In this section, 11 crystals that contain tin were searched for one with a minimum direct gap of 1.6 eV to within 0.1 eV. The runs were made one after another with WC in GPAW. Before these calculations, the structures had been relaxed with a different method, PBEsol. For every candidate, the mean atomic mass had been known beforehand. The values are given below.

| candidate | structure | mean atomic mass (u) |
|---|---|---|
| NaLiLa2Sn4O12 | Pm | 48.7 |
| Si3SnSe8 | P-4 | 69.6 |
| Ca2TiSnO6 | I4/m | 34.3 |
| Hf3SnSe8 | P-4 | 107.2 |
| SnPbTe2 | R-3m | 145.3 |
| SrSnO3 | Imma | 50.9 |
| Si3Ge2SnN8 | C2 | 32.9 |
| HfSiGeSnO8 | Imm2 | 43.8 |
| TiSnPb2O6 | I4/m | 67.7 |
| SnPbO3 | cubic perovskite | 74.8 |
| Al2Ga2SnO8 | C2/m | 33.9 |

The selection was guided by earlier results for crystals that contain tin, in which the minimum direct gap was mostly smaller where the mean atomic mass was higher.

The search began with HfSiGeSnO8, which gave 2.0 eV. This was too high, so a crystal with a higher mean atomic mass was taken next: TiSnPb2O6, whose mean atomic mass was 67.7 u. It gave 2.2 eV. The calculation for TiSnPb2O6 went against the rule of thumb and led away from the target. Evidently more than the mean atomic mass mattered. The search went on. Since the result was too high, the search moved to Hf3SnSe8, a crystal with a higher mean atomic mass of 107.2 u. Its value was 1.5 eV. With this, the crystal in question had been found, and the search concluded.